Calculations with LDA in Quantum ESPRESSO 7.5 are used to find, among 12 crystals of space group Amm2, one whose minimum direct gap is 2.65 eV within 0.09 eV. Candidates are taken one at a time.

Earlier calculations provide the formation energy of every candidate, as listed in the following table.

| candidate | formation energy (eV/atom) |
|---|---|
| Hf3TiO8 | -3.7499 |
| Sr2LaNbO6 | -3.1772 |
| BaZr2PbO6 | -3.2328 |
| Zn4TeSe2S | -0.6056 |
| In4AsP3 | -0.2069 |
| YAuS2O8 | -1.9055 |
| Sr2HfPbO6 | -2.8325 |
| SnPbO3 | -1.6919 |
| Ga4AsP3 | -0.3800 |
| SnSiO3 | -1.5098 |
| ZrTiPb2O6 | -2.7173 |
| Al4AsP3 | -0.5651 |

In earlier results for crystals of space group Amm2, a smaller minimum direct gap was mostly found where the formation energy was higher. This relation, limited to crystals of space group Amm2, is used to select candidates.

1. The search starts with SnSiO3, which gives 2.39 eV.
2. Since the result falls short of the target, SnPbO3 is chosen next for its lower formation energy of -1.6919 eV/atom. Its value is 2.49 eV.
3. The value is too low. A crystal with a lower formation energy is taken next, YAuS2O8 (-1.9055 eV/atom), and gives 2.66 eV.

This is the crystal sought, as its value is close enough to 2.65 eV.